## Identification of a crystal with a prescribed band gap among crystals that contain phosphorus

Calculations with PBEsol+D3(BJ) in SIESTA are used to find, among 13 crystals that contain phosphorus, a crystal whose band gap equals 0.178 eV to within 0.040 eV. Only one candidate is calculated at a time. The crystal structures were relaxed beforehand with PBEsol.

The candidates are listed below together with their mean atomic masses, which are known in advance.

| candidate | mean atomic mass (u) |
|---|---|
| In6SbP5 (Cm) | 80.5 |
| Al3AsPN (Imm2) | 33.5 |
| Al2SbP (P-4m2) | 51.7 |
| Ga2AsP (R3m) | 61.3 |
| In3AsPN (Imm2) | 77.4 |
| Ga2InSb2P (I-4m2) | 88.1 |
| Al3Ga5As4P4 (R3m) | 53.3 |
| Ga4SbAs2P3 (Cm) | 64.3 |
| Ga3As2P (Pmn2_1) | 65.0 |
| Ga2InP3 (P3m1) | 57.9 |
| Ga6As5P (P3m1) | 68.7 |
| In5As2P3 (R3m) | 81.7 |
| Ga3SbAsP (Imm2) | 72.8 |

For crystals that contain phosphorus, a higher mean atomic mass has been found in earlier results to go mostly with a smaller band gap, and the selection was guided accordingly. A first calculation is performed for Ga2AsP and yields a band gap of 1.117 eV. This result is too high, so a crystal with a higher mean atomic mass is taken next: Ga2InSb2P, with a mean atomic mass of 88.1 u. It gives 0.000 eV. From a linear estimate, a mean atomic mass of about 83.8 u is expected to give the target. The calculation is therefore performed for In5As2P3 (81.7 u), the closest remaining candidate, giving 0.153 eV. As this value lies within the tolerance of the target, the search among the crystals was concluded with this candidate.